### Lattice parameter b of AlCdSbTe (R3m) as a function of share of Al replaced by Ga

r2SCAN calculations with the unnamed plane-wave code locate the share of Al replaced by Ga giving AlCdSbTe (R3m) a lattice parameter b of 4.453 Å (tolerance 0.001 Å). Calculations are available only at 0, 33.3, 66.7 and 100 %.

The run at 33.3 % returns 4.456 Å. Too high, but the trend is not yet known. A second run at 100 % yields 4.443 Å. Bracketed by 33.3 % and 100 %, the target calls for a run at 66.7 %, which yields 4.449 Å. Settings 33.3 % and 66.7 % are neighbours whose results enclose the target of 4.453 Å. Neither is within tolerance, so no setting qualifies. The closest result, 4.456 Å, comes from 33.3 %. A linear estimate places the target at about 48 %.